Searching crystals that contain indium for a given band gap

Among 14 crystals that contain indium, I searched for a band gap of 0.93 eV within 0.06 eV, running r2SCAN+D3(BJ) in VASP for one candidate at a time.

Each candidate already has a calculated formation energy from earlier work. These are the values:

<table>
<tr><th>candidate</th><th>formation energy (eV/atom)</th></tr>
<tr><td>La3In (Cu3Au type)</td><td>-0.402</td></tr>
<tr><td>In2SeS (P-6m2)</td><td>-0.699</td></tr>
<tr><td>GaIn3Se2S2 (P3m1)</td><td>-0.695</td></tr>
<tr><td>AlInTe2 (P-6m2)</td><td>-0.424</td></tr>
<tr><td>TaInSe2S2 (Pm)</td><td>-0.817</td></tr>
<tr><td>InBiTe2S (R3m)</td><td>-0.382</td></tr>
<tr><td>InBi2SbS6 (Cm)</td><td>-0.466</td></tr>
<tr><td>InBN2 (Pmm2)</td><td>-0.057</td></tr>
<tr><td>In8Te4Se3S (P3m1)</td><td>-0.539</td></tr>
<tr><td>GaInS2 (P-6m2)</td><td>-0.757</td></tr>
<tr><td>Ga2In2Sb3As (Pm)</td><td>-0.230</td></tr>
<tr><td>In3Se2S (Cm)</td><td>-0.687</td></tr>
<tr><td>In2Se2S (P-3m1)</td><td>-0.688</td></tr>
<tr><td>Ga4In2Se3S3 (Cm)</td><td>-0.714</td></tr>
</table>

For crystals that contain indium, previous results show a trend: higher formation energy, mostly smaller band gap. The choice of candidates follows it.

The calculated band gap of InBiTe2S, the first candidate, is 0.00 eV. Since the value is too low, a lower formation energy is needed. GaInS2, with -0.757 eV/atom, gives 1.57 eV. A straight line through the last two results puts the target at a formation energy of about -0.604 eV/atom. The closest remaining candidate is In8Te4Se3S (-0.539 eV/atom), which gives 0.41 eV. A linear estimate through the last two runs gives about -0.637 eV/atom in formation energy. The closest candidate not yet run is In3Se2S, at -0.687 eV/atom. It gives 0.97 eV. This crystal meets the target within the tolerance. Total: four runs.